**Which of the crystals that contain iron meets a target net spin moment per atom**

To find a net spin moment per atom of 0.980 μB, within 0.060 μB, among 12 crystals that contain iron, we evaluate the candidates one at a time with PBEsol in the unnamed plane-wave code.

Previous calculations fix the density of states near the Fermi level of every candidate. The table below gathers these results.

| candidate | DOS within 0.2 eV of the Fermi level (states/eV per atom) |
|---|---|
| FePt3B4 (Pm) | 0.4 |
| RbFe2Bi2 (I4/mmm) | 0.5 |
| Al3Fe4 (I4/mmm) | 0.7 |
| Fe3C2F (P-4m2) | 0.6 |
| MnFe2 (P-3m1) | 1.2 |
| Fe4Co3Ni (Im-3m) | 1.1 |
| Fe2Co3Pt3 (Fmmm) | 0.9 |
| Fe3CoNi3 (Imm2) | 1.0 |
| Fe3Ge2 (P-6m2) | 0.8 |
| V2AlFe3 (P4/mmm) | 0.8 |
| FeCo2Pd (Pmmm) | 1.0 |
| Cr3FeAs4 (P2/m) | 0.7 |

Earlier results for crystals that contain iron show that those with a higher density of states near the Fermi level mostly have a larger net spin moment per atom, and this guides the choice of the next candidate. First in line is MnFe2, with a calculated net spin moment per atom of 1.665 μB. The value lies above the target, and Fe2Co3Pt3, with a lower density of states near the Fermi level of 0.9 states/eV per atom, comes next. The calculation yields 1.477 μB. Too high, so we pick a crystal with a lower density of states near the Fermi level. The choice is Cr3FeAs4, at 0.7 states/eV per atom, which gives 0.996 μB. This matches the target of 0.980 μB, and the search stops after three runs.